Setting the volume per atom of KLaHf2O6 (P4/mmm) through the choice of pressure

We seek the pressure at which the volume per atom of KLaHf2O6 (P4/mmm) reaches 13.262 Å³ within 0.020 Å³, using calculations with PBEsol in Quantum ESPRESSO. Calculations are available only at 0, 1.5, 3 and 6 GPa.

The calculation at 0 GPa comes first and gives 13.685 Å³. The result is too high. It is known that pressure lowers the volume per atom, which points to 1.5 GPa. The run at 1.5 GPa gives 13.571 Å³. A straight line through the last two runs reaches the target at about 5.6 GPa. The nearest available setting, 6 GPa, gives 13.255 Å³. The target is met at 6 GPa, with 13.255 Å³, after three runs.